A target ionisation energy among films with (10-10) faces that contain nitrogen

This entry looks for an ionisation energy of 6.75 eV, to within 0.05 eV, among 9 films with (10-10) faces that contain nitrogen, calculating one candidate at a time with HSE06@PBE in GPAW. Before these calculations, all crystal structures had been relaxed with PBE. From earlier runs, the band gap of each candidate is as follows.

```
candidate          crystal structure                     film  band gap (eV)
AlN(10-10)                  wurtzite                   13.5 Å           3.93
AlGa5N6(10-10)                  P31m                   14.4 Å           3.20
Ga3InN4(10-10)                     –  11 Å, In at the surface           1.39
AlIn5N6(10-10)                  P31m                   10.5 Å           1.34
AlGa2In3N6(10-10)               P31m                   15.2 Å           1.62
Al5InN6(10-10)                  P31m                    4.8 Å           2.83
BN(10-10)                   wurtzite                   11.1 Å           5.30
In2AsN(10-10)                      –    8 Å, N at the surface           0.58
Al5GaN6(10-10)                  P31m                   14.1 Å           4.16
```

For films with (10-10) faces that contain nitrogen, past results show a larger band gap usually together with a higher ionisation energy. Candidates are picked accordingly.

For AlGa2In3N6(10-10), the first candidate, the calculated ionisation energy is 6.03 eV. Since this falls short, a candidate with a larger band gap is chosen: AlGa5N6(10-10) (3.20 eV), which returns 6.78 eV. This is the crystal we were looking for, so the search stops here.